Which of 10 crystals that contain silicon has a minimum direct gap of 3.46 eV, within 0.20 eV? Calculations with r2SCAN in VASP are run for one candidate at a time.

The mean nearest-neighbour distance of every candidate is known from earlier calculations. The following table collects these values.

| candidate | structure | mean nearest-neighbour distance (Å) |
|---|---|---|
| ScTaSiGeO8 | I-4m2 | 1.747 |
| LuNbSiGeO8 | I-4m2 | 1.759 |
| HfSi3C4 | Amm2 | 1.919 |
| TiSiO4 | P6_3mc | 1.649 |
| Si4Ge3Sn | Pmm2 | 2.425 |
| Si2Ge3Sn | Pmn2_1 | 2.422 |
| Cu2HgSiS4 | I-42m | 2.239 |
| Hf3SiO8 | P-43m | 1.892 |
| Mg2SiO4 | I-42d | 1.732 |
| Hf3Si5C8 | P-4 | 1.952 |

Earlier results for crystals that contain silicon show that the mean nearest-neighbour distance and the minimum direct gap mostly move in opposite directions. This trend guides the choice of candidates. Mg2SiO4 is calculated first. The result is 5.32 eV. Too high a value calls for a larger mean nearest-neighbour distance. The candidate Hf3Si5C8, with 1.952 Å, is calculated next and gives 0.80 eV. A straight line through the last two results puts the target at a mean nearest-neighbour distance of about 1.823 Å. Of the remaining candidates, LuNbSiGeO8 comes nearest, with 1.759 Å. It gives 3.48 eV. This is the crystal that was looked for. No further candidate needs to be examined.